Identification of a crystal with the required bulk modulus among crystals that contain aluminium

Among 13 crystals that contain aluminium, one with a bulk modulus of 55 GPa within 6 GPa is searched for. Each candidate is calculated in turn with PET-OMAD-S using UPET.

The table below lists the formation energy of every candidate, as obtained in earlier calculations.

| candidate | structure | formation energy (eV/atom) |
|---|---|---|
| Al6Ga4In2As3P9 | P1 | -0.41 |
| Al2GaIn3P6 | P1 | -0.35 |
| AlGaBN3 | P3m1 | -0.84 |
| Al2In2SbAs2P | C2 | -0.26 |
| AlIn2AsP2 | Cm | -0.29 |
| Sc6AlGaN8 | C2 | -1.71 |
| Li4AlAu2Pb | R3m | -0.45 |
| AlGa3InP5 | R3m | -0.37 |
| HfAlAu2 | Heusler | -0.54 |
| ScAlAg2 | Heusler | -0.36 |
| GaAlN2 | R-3m | -0.77 |
| Ti3AlC | Pm-3m | -0.64 |
| Y2Sc2AlN5 | I4/mmm | -1.73 |

Among crystals that contain aluminium, a higher formation energy has mostly been found together with a lower bulk modulus in earlier calculations, and the search is guided accordingly.

1. The search starts with GaAlN2, for which 253 GPa is obtained.
2. Since the value is too high, Al2In2SbAs2P is calculated next for its higher formation energy of -0.26 eV/atom. The result is 59 GPa.

The search among the crystals ends here, since this one fulfils the condition.